We ask at which biaxial strain in the (010) plane the density of Mo2Se3S (Imm2) reaches 6.441 g/cm³, within 0.010 g/cm³. r2SCAN+D3(BJ) calculations in VASP 6.6.1 answer this. Calculations are available only at -1, 0, +1 and +2 %.

We start at +1 %. This gives 6.330 g/cm³. So far the value is too low. The next setting is -1 %, chosen because stretching a crystal usually lowers its density. It gives 6.531 g/cm³. A straight line through the last two runs reaches the target at about -0.1 %. The nearest available setting is 0 %. It gives 6.437 g/cm³. It matches the target of 6.441 g/cm³ within the tolerance. No further runs are needed.